# Finding the share of Ni replaced by Pt that gives Ni8Si7Ge (Pm) the wanted density

We look for the share of Ni replaced by Pt that gives Ni8Si7Ge (Pm) a density of 10.27 g/cm³, within 0.30 g/cm³. Each run is an r2SCAN calculation in the unnamed code. Only the settings 0, 37.5, 62.5, 87.5 and 100 % can be used for the runs.

Run 1 is at 0 %. We get 6.35 g/cm³. The result of the first run, at an end setting, is too low. This leaves settings on one side only. So 62.5 % is the next choice. It gives 10.45 g/cm³. We are close enough to 10.27 g/cm³ now, so we stop. In total we made two runs. An interpolation between the runs puts exactly 10.27 g/cm³ at about 59.8 %.